### Crystals that contain silicon screened for effective electron mass

This section searches 10 crystals that contain silicon for an effective electron mass of 0.390 mₑ, within 0.010 mₑ. Calculations are done individually with VASP 6.6.1, using PBE. All calculations used geometries relaxed beforehand with r2SCAN. Values of minimum direct gap for each candidate, from earlier calculations, are listed below.

```
candidate  structure  minimum direct gap (eV)
Si2GeO6         C222                      4.8
SiGeO4          Fmmm                      4.2
LuScSi2O7         C2                      4.8
HfSiO4          Fmmm                      4.3
ZnSiN2          R-3m                      2.8
SiO2          P6_422                      5.9
Si3N4          Fd-3m                      3.5
Zr3SiO8       P4/mmm                      0.7
SiCO4           P2_1                      6.7
Si7SnC8         P3m1                      2.5
```

In earlier results for crystals that contain silicon, minimum direct gap and effective electron mass mostly increase together. Candidates are chosen accordingly.

First run: Zr3SiO8, with an effective electron mass of 0.309 mₑ.

Too low. Moving to a larger minimum direct gap, the next run is Si7SnC8 (minimum direct gap 2.5 eV), with a result of 0.392 mₑ.

This is the required crystal. The search is complete after two runs.